Which of the crystals that contain sodium has the wanted formation energy

We look for a crystal with a formation energy of -0.606 eV/atom, allowing 0.080 eV/atom. There are 12 candidates, all crystals that contain sodium. The calculations use PBE in ABINIT 10.8.3, one candidate at a time.

Each candidate has a known mean nearest-neighbour distance from earlier calculations. See the table.

```json
[
  {"candidate": "NaInSi2O6", "structure": "C2/c", "mean nearest-neighbour distance (Å)": 1.7537},
  {"candidate": "NaBiO2", "structure": "C2/c", "mean nearest-neighbour distance (Å)": 2.2304},
  {"candidate": "NaNbO3", "structure": "Amm2", "mean nearest-neighbour distance (Å)": 2.0169},
  {"candidate": "Ba2NaLiPd2H6", "structure": "P-3m1", "mean nearest-neighbour distance (Å)": 2.0451},
  {"candidate": "NaLi5Sb2", "structure": "P3m1", "mean nearest-neighbour distance (Å)": 2.7817},
  {"candidate": "NaSn2BiO6", "structure": "P4mm", "mean nearest-neighbour distance (Å)": 2.0846},
  {"candidate": "NaLi6BiO6", "structure": "R-3m", "mean nearest-neighbour distance (Å)": 2.0367},
  {"candidate": "Na2BiSbO4", "structure": "C2", "mean nearest-neighbour distance (Å)": 2.1478},
  {"candidate": "NaBiSeS", "structure": "R3m", "mean nearest-neighbour distance (Å)": 2.9146},
  {"candidate": "Na2TaNbO6", "structure": "R3", "mean nearest-neighbour distance (Å)": 2.0249},
  {"candidate": "NaInO", "structure": "half-Heusler", "mean nearest-neighbour distance (Å)": 2.6536},
  {"candidate": "NaLiMg2V2O8", "structure": "Amm2", "mean nearest-neighbour distance (Å)": 1.8227}
]
```

The rule for crystals that contain sodium is simple. A larger mean nearest-neighbour distance mostly comes with a higher formation energy. So mean nearest-neighbour distance guides the search.

We begin with NaSn2BiO6 and get -1.379 eV/atom. The value is too low. A larger mean nearest-neighbour distance should help, so we try NaInO (2.6536 Å). It gives -0.624 eV/atom. The result meets -0.606 eV/atom. This is the crystal we sought, found after two runs.